Target: a band gap of 3.7 eV, within 0.1 eV, for one of 9 crystals that contain boron. Calculations are done one at a time with LDA in Quantum ESPRESSO. All calculations start from structures relaxed with rVV10.

Candidates with their known mean atomic mass:

```
candidate,structure,mean atomic mass (u)
Ga2B2AsN3,Pmm2,35
AlB3N4,Amm2,14
GaB3P2N2,Pmm2,24
GaB3As2N2,Pmm2,35
AlB5P6,P-62m,22
AlB5As6,P-62m,44
AlBN2,C2/m,16
GaB3Sb2N2,Pmm2,47
AlB5N6,P-62m,14
```

Choice of candidate uses a trend from earlier results: among crystals that contain boron, those with a higher mean atomic mass mostly have a smaller band gap. The first calculation, for GaB3Sb2N2, gives 0.0 eV. The result is below target. Next comes AlB5N6, whose mean atomic mass is lower at 14 u, and it gives 3.7 eV. Match found. The search ends with this crystal.